Among 13 crystals of space group C2, we are looking for one whose band gap is 2.513 eV, to within 0.090 eV. Each candidate is calculated in turn with PBEsol in the unnamed plane-wave code. Earlier calculations give us a starting point: the formation energy of each candidate, shown in the table below.

| candidate | formation energy (eV/atom) |
|---|---|
| MgZn3Te2Se2 | -0.63 |
| Cu2B2Te3S | 0.04 |
| In2Cu2Se3S | -0.43 |
| Si3Ge5Pb2 | 0.15 |
| Mg3ZnSe2S2 | -1.16 |
| Y2ScCuAg2O6 | -2.32 |
| Mg2Si2As3P | -0.32 |
| LiNb2AgN3F3 | -1.55 |
| Mg2Cd2Te3Se | -0.67 |
| AlGaCu2Te2Se2 | -0.37 |
| Be2Cd2Te3Se | -0.42 |
| CsCuH2O2 | -0.98 |
| ZrTiSi3Ge | -0.60 |

Earlier results for crystals of space group C2 show that those with a higher formation energy mostly have a smaller band gap. We use this to guide the choice among the candidates. The first candidate is Be2Cd2Te3Se, and its band gap comes out at 1.542 eV. Too low. The next candidate should have a lower formation energy, so we pick Mg3ZnSe2S2, with -1.16 eV/atom, and get 2.486 eV. That makes this crystal the one we wanted, and the search is done.